Among 10 crystals with the rock-salt structure, one is sought whose mean nearest-neighbour distance is 2.1165 Å, within 0.0400 Å. Each candidate is calculated in turn, using rSCAN in GPAW.

The table lists each candidate with its mean atomic mass, which is already known.

| candidate | mean atomic mass (u) |
|---|---|
| KI | 83.00 |
| NaF | 20.99 |
| GeSe | 75.80 |
| LuS | 103.52 |
| CuTe | 95.57 |
| BaO | 76.66 |
| TiN | 30.94 |
| CdS | 72.23 |
| YTe | 108.25 |
| SrTe | 107.61 |

Among crystals with the rock-salt structure, the mean atomic mass and the mean nearest-neighbour distance mostly rise together. So a higher mean atomic mass points to a larger mean nearest-neighbour distance. This guides the next choice. The search starts with BaO. It gives 2.7814 Å. The result is too high. The next candidate is TiN, with a lower mean atomic mass of 30.94 u. It gives 2.1167 Å. The value is close enough to 2.1165 Å. This crystal is therefore the answer.